Our question is at what biaxial strain in the (001) plane the mean nearest-neighbour distance of Ta (bcc) reaches 2.872 Å, allowing a tolerance of 0.001 Å. To answer it, we run calculations with PBE in VASP. Only -1, -0.5, 0, +0.5 and +1 % are available as settings for the runs, and any answer must be chosen from among them.

To get started, we calculate at 0 % and obtain 2.875 Å. Since the result so far is too high and since stretching a crystal usually moves its atoms apart, the sensible next step is -0.5 %. Running it gives 2.871 Å. This is close enough to 2.872 Å to count as a match, so no further runs are needed. In total we made two runs. Interpolating between the calculated points, we estimate that the value would be exactly 2.872 Å at roughly -0.375 %.